We searched for the pressure at which H2C9S2I2N2 (P-1) had a lattice parameter c of 10.391 Å, allowing a deviation of 0.007 Å. All runs used rVV10 in the unnamed code. We restricted ourselves to 0, 2, 4 and 6 GPa, because no calculations could be carried out at any other setting.

Our first run was at 4 GPa. It gave 10.411 Å.

We were too high at this stage. Since pressure usually shortens the lattice parameters, we moved to 6 GPa, on the side that should correct this. That run gave 10.377 Å.

No available setting gave a value within the tolerance. The target of 10.391 Å was between the results for 4 GPa and 6 GPa, and since these two were neighbours, there was nothing left to test between them. We recorded 6 GPa as the closest, with 10.377 Å, and noted that a straight line between the two results crossed the target at about 5.2 GPa.